The target is a uniaxial stress of 1.1 GPa for NiPtMo (Imm2), within 0.2 GPa. I varied the strain along [001] under uniaxial stress and calculated each setting with SevenNet-0 in SevenNet. The runs are limited to -2, -1, +1 and +2 %.

I started at -2 %. That gives -2.8 GPa. Right now the value is too low. Since more stretching needs more tensile stress, I moved to +1 %. The value there is 1.1 GPa. That result meets the target within the tolerance. No further runs are needed.